A mean nearest-neighbour distance of 2.61 Å, within 0.04 Å, is sought among 12 crystals that contain strontium. Candidates are calculated one after another with PBEsol in VASP 6.6.1.

The mean atomic mass of each candidate is already known. It is listed below.

| candidate | mean atomic mass (u) |
|---|---|
| SrHgAsBr (Pmm2) | 110.8 |
| SrCuSnO4 (I4mm) | 47.7 |
| Sr2HfO4 (I4/mmm) | 59.7 |
| NaSr2NbS6 (Fm-3m) | 48.3 |
| SrCa (Pmmm) | 63.8 |
| SrIn2 (P6/mmm) | 105.8 |
| Sr2ZnAs2 (I4/mmm) | 78.1 |
| SrTi2SnO6 (Fm-3m) | 39.8 |
| Ba3SrO4 (Pm-3m) | 70.5 |
| SrCaPt2O6 (P-6m2) | 61.4 |
| SrHgO2 (Pnma) | 80.1 |
| SrPtSn3 (I4mm) | 127.8 |

For crystals that contain strontium, earlier results link a higher mean atomic mass with a larger mean nearest-neighbour distance in most cases. The choice of the next candidate followed this rule.

First, SrTi2SnO6 is tried. It gives a mean nearest-neighbour distance of 2.11 Å. This lies below the target. A higher mean atomic mass is needed. SrCa has 63.8 u and gives 3.92 Å. From the last two results, a linear estimate gives a mean atomic mass of about 46.4 u. The next candidate is SrCuSnO4, with 47.7 u. It gives 2.07 Å. A linear estimate from the last two results gives a mean atomic mass of about 52.4 u. The closest remaining crystal is NaSr2NbS6, at 48.3 u. Its result is 2.61 Å. The crystal meets the condition. The search took four runs.